### BN (P6_3/mmc): the pressure needed for a wanted density

At which pressure does the density of BN (P6_3/mmc) reach 2.47 g/cm³, within 0.01 g/cm³? I answer this with rev-vdW-DF2 calculations in VASP. Available settings: 0, 1.5, 3 and 4.5 GPa. Calculations at other settings are not possible.

My first run is at 1.5 GPa. It gives 2.39 g/cm³. My current result is too low, and pressure raises the density. I therefore chose 3 GPa and obtained 2.46 g/cm³. This result lies within the tolerance of the target, and I stop after two runs.